## Biaxial strain in the (110) plane needed for a chosen mean nearest-neighbour distance in TiPtGe (half-Heusler)

We look for the biaxial strain in the (110) plane at which TiPtGe (half-Heusler) has a mean nearest-neighbour distance of 2.5839 Å, within 0.0009 Å. The runs use TPSS in VASP. Calculations exist for -3, -1.5, 0, +1.5 and +3 % and for no other settings.

At -1.5 %, the first run gives 2.5547 Å.

The value so far is too low. Since stretching a crystal usually moves its atoms apart, the next setting is 0 %. It gives 2.5814 Å.

The last step went the right way but not far enough. The next run, at +1.5 %, gives 2.5836 Å.

At +1.5 %, the value is 2.5836 Å, close enough to 2.5839 Å. Total: three runs.

The table below lists all runs in the order they were made.

```
strain (%)	mean nearest-neighbour distance (Å)
-1.5	2.5547
0	2.5814
1.5	2.5836
```